At which biaxial strain in the (0001) plane does FeNi2SbO6 (R3) have a mean nearest-neighbour distance of 1.9641 Å? We accept a deviation of 0.0010 Å. The calculations use PBE in VASP. The available settings are -2, -1, 0, +1 and +2 %. No other values can be used.

First we calculate at 0 %. This gives 1.9709 Å. The current value is too high. Because stretching a crystal usually moves its atoms apart, the next setting is -1 %. This run gives 1.9638 Å. We are close enough to 1.9641 Å now, so we stop. In total we made two runs.